Screening crystals of space group P-4m2 by minimum direct gap

Our target is a minimum direct gap of 1.3 eV, within 0.1 eV, among 11 crystals of space group P-4m2. The minimum direct gap is calculated one crystal at a time with PBEsol in GPAW 26.7.0.

The table lists the formation energy of each candidate, as known from earlier calculations.

```
candidate   formation energy (eV/atom)
NbBiO4                          -1.952
Si2GeSnO8                       -2.035
HfTi3O8                         -3.090
Be4Te3Se                        -0.446
CsYCdN2                         -0.415
Zn4Te3Se                        -0.454
NaIn3P2Te2                      -0.342
NbInO4                          -2.223
KIn3P2Te2                       -0.356
LiIn3P2Te2                      -0.380
ZnPbSe2                         -0.384
```

Earlier results give a guide for crystals of space group P-4m2: when the formation energy is higher, the minimum direct gap is mostly smaller. First up is Be4Te3Se, with a minimum direct gap of 1.7 eV. Above the target, so we choose NaIn3P2Te2, whose formation energy of -0.342 eV/atom is higher, and obtain 0.4 eV. The value is too low. Going to a lower formation energy, the next candidate is CsYCdN2 at -0.415 eV/atom, giving 1.3 eV. This is the crystal we were looking for, found after three runs.